In this exercise, the pressure is varied until the volume per atom of CoPd3Si3Ge (Pm) equals 14.14 Å³ within 0.03 Å³. The values are calculated with optB86b-vdW using VASP 6.6.1. The search is restricted to the settings at which runs can be performed, namely 0, 2, 4 and 8 GPa.

The calculation at 0 GPa, our starting point, gives 14.34 Å³. As the value found so far is too high and pressure lowers the volume per atom, the search continues with 4 GPa. The result at this setting is 14.00 Å³. A linear estimate from the last two results places the target near 2.4 GPa. We therefore run at 2 GPa, the nearest setting available, and obtain 14.16 Å³. This agrees with the target within the tolerance, and the search concludes.